# Setting the mean nearest-neighbour distance of ZrRu (CsCl type) through the pressure

This section describes how I searched for the pressure at which the mean nearest-neighbour distance of ZrRu (CsCl type) equals 2.8212 Å within 0.0030 Å, with calculations at the PBE level in SIESTA. Only 0, 3, 6 and 12 GPa can be used as settings.

The first run, at 0 GPa, gives 2.8349 Å.

At this point the result was too high. It is known that pressure usually brings the atoms closer together, so the next run used 6 GPa and gave 2.8057 Å.

A linear estimate from the last two points gives about 2.8 GPa, so I chose the nearest available setting, 3 GPa. This yields 2.8201 Å.

The value is within the tolerance, so the search was complete after three runs.